The question for IrMoO5 (Amm2) is at which biaxial strain in the (001) plane its volume per atom reaches 13.241 Å³, within 0.030 Å³. I am answering it with PBEsol calculations in VASP. I can only run calculations at the following settings: -1.6, -0.8, 0, +0.8 and +1.6 %.

I started at -0.8 %, which gives 12.770 Å³. The value so far was too low. Since stretching a crystal usually gives it more volume, I moved to 0 %, on the side this points to, and obtained 12.930 Å³.

A straight line through the last two runs reaches the target at about +1.55 %. The nearest available setting is +1.6 %, which gives 13.259 Å³. This result lies within the tolerance, and I ended the search at this point.